## Finding the biaxial strain in the (0001) plane at which GaInP2 (P3m1) reaches a chosen density

Suppose we need GaInP2 (P3m1) with a density of 4.285 g/cm³, within 0.010 g/cm³. Which biaxial strain in the (0001) plane achieves this? Calculations with PBE+D3 in CP2K will tell. Calculations are available only at the following settings: -1.6, -0.8, 0, +0.8 and +1.6 %.

Starting at +0.8 %, the calculation yields 4.337 g/cm³.

So far the result is too high. We know that stretching a crystal usually lowers its density. Following that, the next run uses +1.6 % and yields 4.284 g/cm³. Here the result meets the target within the tolerance, and the search is complete after two runs.